How the pressure changes the minimum direct gap of BaSrO2 (P4/mmm)

We want the minimum direct gap of BaSrO2 (P4/mmm) to equal 3.74 eV, within 0.02 eV. The setting we vary is the pressure. Each run is an HSE06@PBE calculation in GPAW. All structures had been relaxed in advance. That relaxation used PBEsol, a different method. Keep in mind that only a few settings are available. They are 0, 3, 6 and 12 GPa.

We begin at 6 GPa. The first run gives 3.48 eV. The value falls short of the target. To learn which way to go, we need another point. At 0 GPa we obtain 3.73 eV. This result is within the tolerance. No more runs are needed.